The question is at which biaxial strain in the (001) plane the mean nearest-neighbour distance of BaNi3O4 (Cmmm) reaches 1.9580 Å, within 0.0020 Å. I approached it with PBEsol calculations in GPAW. It should be said that the calculations are restricted to -4.5, -3, -1.5 and 0 %.

At -4.5 %, the calculation gives 1.9202 Å.

At this point the result is too low. It is known that stretching a crystal usually moves its atoms apart, so the search moves to -1.5 %. This gives 1.9572 Å. The result is within the tolerance, which ends the search after two runs.